Our task is to find, among 11 crystals that contain aluminium, a crystal whose band gap equals 1.452 eV within 0.100 eV. Calculations with mBJ in VASP are carried out for one candidate at a time. The crystal structures used here had previously been relaxed with PBE. The known values of the mean atomic mass for the candidates are given in the following table.

```
candidate,structure,mean atomic mass (u)
TiAl2PbO6,I-42m,40.50
Al2Ga3N5,I-4m2,33.32
AlN,zinc blende,20.49
Al6GaBAs8,P-42m,52.61
AlGa2P2N,P3m1,40.40
Al2O3,C2/m,20.39
Al2InBN4,Pm,29.45
Al2In2AsP3,Amm2,56.43
AlGa2As3,P3m1,65.20
Y2Sc2AlInN6,C2,41.13
Al4AsP3,P-4m2,34.47
```

Among crystals that contain aluminium, a higher mean atomic mass has mostly gone together with a smaller band gap in earlier results. We use this tendency to choose among the candidates. The search starts at Al2Ga3N5, whose calculated band gap is 3.383 eV. This is too high, so a crystal with a higher mean atomic mass is taken next: Al6GaBAs8, with a mean atomic mass of 52.61 u. It gives 1.406 eV. The value is within the tolerance of the target, and this crystal is the one sought.